For MgO (rock salt), we search for the biaxial strain in the (001) plane that gives a band gap of 6.711 eV within 0.040 eV. The runs use G0W0@PBE in VASP 6.6.1. The crystal structures were relaxed with PBEsol beforehand. Calculations are available only at -2.4, -1.2, 0, +1.2 and +2.4 %.

The first run, at 0 %, gives 7.162 eV.

The result is too high. To find the direction, we run at +1.2 % and obtain 6.939 eV.

A straight line through the last two runs reaches the target at about +2.4 %. The nearest available setting is +2.4 %. It gives 6.717 eV.

At +2.4 %, the result is 6.717 eV. This is within the tolerance. The search needed three runs.